The target is a maximum zone-centre phonon frequency without LO shift of 411 cm⁻¹ within 20 cm⁻¹. Candidates are 12 crystals that contain gallium, calculated successively with PET-OMat-S in UPET 0.3.1. Each candidate's bulk modulus, taken from earlier calculations, is listed in the table.

| candidate | structure | bulk modulus (GPa) |
|---|---|---|
| AlGa5Bi6 | Cm | 36 |
| AlGa2SbAs2 | Cm | 56 |
| Al3Ga2As2N3 | Cm | 83 |
| VGaPb2O6 | P4/mmm | 152 |
| TiAl2GaSb4 | P-4m2 | 47 |
| Ga2CdS4 | spinel | 70 |
| GaIn7Sb2As6 | Pm | 45 |
| Ga2In5As3P4 | R3m | 56 |
| GaCoAgAu | P4mm | 113 |
| ZnGaInTe4 | I-4 | 27 |
| MnGa2Cu | P4/mmm | 111 |
| ScGa2N3 | P3m1 | 149 |

Earlier results show that crystals that contain gallium with a higher bulk modulus mostly have a higher maximum zone-centre phonon frequency without LO shift. The selection follows this trend.

For Al3Ga2As2N3, the first candidate, the maximum zone-centre phonon frequency without LO shift is 679 cm⁻¹. Since the value lies above the target, we turn to AlGa5Bi6, whose bulk modulus is lower at 36 GPa. It gives 263 cm⁻¹. The result falls short of the target. Next is Ga2CdS4, with a higher bulk modulus of 70 GPa, which yields 371 cm⁻¹. The search ends without a match. The results so far and the guiding rule place the wanted bulk modulus between 70 GPa and 83 GPa, but no untried candidate falls in this interval. The closest result is that of Ga2CdS4, at 371 cm⁻¹.